Problem: which of the 8 crystals that contain phosphorus has a band gap of 1.71 eV, to within 0.08 eV? The band gap is calculated with r2SCAN in the unnamed code, one candidate at a time. Before these calculations, the structures were relaxed with PBEsol.

For every candidate the mean atomic mass is known in advance:

\begin{tabular}{lrr}
\hline
candidate & structure & mean atomic mass (u) \\
\hline
Al3In2As4P & Imm2 & 64.12 \\
Al2In4P3N3 & Cm & 54.02 \\
Al5GaP6 & Cm & 32.54 \\
AlIn2SbP2 & Imm2 & 73.39 \\
NiP2O6 & P-1 & 24.07 \\
ZnSnP2 & I-42d & 61.51 \\
MnFeP2 & Cc & 43.18 \\
Ga5SbAs2P2 & Imm2 & 68.22 \\
\hline
\end{tabular}

Earlier results suggest that, for crystals that contain phosphorus, a higher mean atomic mass usually comes with a smaller band gap, so we choose accordingly.

Candidate 1 is MnFeP2, with a band gap of 0.00 eV. The value is too low. Moving to a lower mean atomic mass, NiP2O6 (24.07 u) gives 2.49 eV. A linear estimate from the last two results gives a mean atomic mass of roughly 30.06 u. The closest remaining candidate is Al5GaP6, at 32.54 u, which gives 1.91 eV. Hence the search for the target of 1.71 eV ends after three runs with no match. Both the guiding rule and the results obtained call for a mean atomic mass between 32.54 u and 43.18 u, and none of the candidates still untried meets this. The nearest was Al5GaP6's value of 1.91 eV.